Among 12 crystals of four elements, one with a longitudinal speed of sound of 3.78 km/s ± 0.10 km/s is sought. Each candidate is calculated in turn, using SevenNet-0 in SevenNet.

Previously calculated mean nearest-neighbour distances of the candidates are as follows.

| candidate | mean nearest-neighbour distance (Å) |
|---|---|
| CaMgNi4O8 (I-4) | 1.942 |
| Y4BrCl3O4 (I4mm) | 2.528 |
| BaCo2AsP (I4mm) | 2.459 |
| SiGeSn2N4 (Pma2) | 1.922 |
| TaNbRuO6 (C2/m) | 1.984 |
| AlInAsP (P3m1) | 2.494 |
| ScAl2SbO6 (R3) | 1.958 |
| TiNbCN (P3m1) | 2.198 |
| GaAgSn2O6 (R3) | 2.065 |
| MnNiPtRu (Pmmm) | 2.585 |
| CsLaGe2O6 (P4/mmm) | 2.118 |
| TaVCN (R-3m) | 2.140 |

Guide for the choice: in earlier results on crystals of four elements, those with a larger mean nearest-neighbour distance mostly had a lower longitudinal speed of sound.

First candidate: GaAgSn2O6. Its longitudinal speed of sound is 5.40 km/s. A candidate with a larger mean nearest-neighbour distance should bring the value down. The next one is BaCo2AsP, whose mean nearest-neighbour distance is 2.459 Å, and it gives 4.22 km/s. Too high. Next is Y4BrCl3O4, with the larger mean nearest-neighbour distance of 2.528 Å, giving 3.72 km/s. This crystal satisfies the search for 3.78 km/s. Total: three runs.